# Among crystals that contain indium, a crystal with the wanted Young's modulus

Out of 9 crystals that contain indium, we want the one with a Young's modulus of 97.20 GPa within 4.00 GPa. The Young's modulus comes from PBEsol calculations in VASP 6.6.1, done candidate by candidate. From earlier calculations we already know the volume per atom of every candidate. Here they are:

| candidate | structure | volume per atom (Å³) |
|---|---|---|
| Al2Ga2InP5 | R3m | 21.261 |
| GaInN2 | Pmn2_1 | 13.289 |
| Sc2InN3 | P3m1 | 14.634 |
| AlGaIn2As3P | Cm | 24.669 |
| Li2InPb | Heusler | 20.117 |
| InPtSn | half-Heusler | 21.880 |
| AlIn2Sb3 | Imm2 | 32.706 |
| Ga2In2AsP3 | Amm2 | 23.281 |
| TaInNi2 | Heusler | 14.185 |

To pick candidates we lean on earlier results for crystals that contain indium: those with a larger volume per atom mostly have a lower Young's modulus.

1. For TaInNi2, the first candidate, the Young's modulus is 165.10 GPa.
2. Above target, so we go to Ga2In2AsP3, whose volume per atom is larger at 23.281 Å³. Result: 97.58 GPa.

That meets the target of 97.20 GPa within the tolerance, and the search stops here.